**Determination of the pressure at which H11C16N3 (P-1) attains a specified minimum direct gap**

The pressure at which the minimum direct gap of H11C16N3 (P-1) reaches 1.93 eV, within 0.01 eV, is sought. It is determined by calculations with HLE16 in VASP. The calculations were performed on structures previously relaxed at the HSE06+D3 level. No settings other than 0, 1, 2, 3 and 4 GPa are available for runs.

Starting at 4 GPa, the calculation yields 1.81 eV.

The first run was made at an extreme of the available settings, and the value obtained was too low. Only the settings on one side therefore remain, and 3 GPa is taken next. It gives 1.88 eV.

A linear estimate from the last two results places the target near 2.3 GPa. The closest setting available is 2 GPa, which yields 1.93 eV.

With this result inside the tolerance, the search is complete after three runs.